## Selecting from crystals of space group P4/nmm by maximum atomic spin moment

Problem: which of the 14 crystals of space group P4/nmm has a maximum atomic spin moment of 3.5 μB, to within 0.1 μB? The maximum atomic spin moment is calculated with PBEsol in Quantum ESPRESSO, one candidate at a time.

We begin with the mean nearest-neighbour distance of each candidate, known from earlier calculations.

| candidate | mean nearest-neighbour distance (Å) |
|---|---|
| LaCoAsO | 2.33 |
| KMnSb | 2.95 |
| MnCuAs | 2.44 |
| BaCoS2 | 2.45 |
| MnCoAs | 2.36 |
| CoCu | 2.43 |
| CaMnSn | 2.88 |
| NaMnSb | 2.86 |
| VNiPt | 2.39 |
| Mn2Ni | 2.43 |
| RbMnSb | 3.00 |
| MnFeAs | 2.37 |
| BaCrS2 | 2.54 |
| CsMnSb | 3.03 |

In earlier results for crystals of space group P4/nmm, the mean nearest-neighbour distance and maximum atomic spin moment mostly rise together, a larger mean nearest-neighbour distance going with a larger maximum atomic spin moment. This shapes the choice.

Starting with BaCoS2, the calculated maximum atomic spin moment is 0.1 μB. The value is too low. Moving to a larger mean nearest-neighbour distance, CsMnSb (3.03 Å) gives 3.8 μB. Linearly, the target corresponds to a mean nearest-neighbour distance of about 2.98 Å. Among the remaining crystals, RbMnSb, with 3.00 Å, is nearest. It gives 3.8 μB. The result is too high, so a crystal with a smaller mean nearest-neighbour distance comes next: KMnSb, with a mean nearest-neighbour distance of 2.95 Å. It gives 3.8 μB. The value is too high. Moving to a smaller mean nearest-neighbour distance, CaMnSn (2.88 Å) gives 3.5 μB. That is close enough to the target, so this crystal is the answer.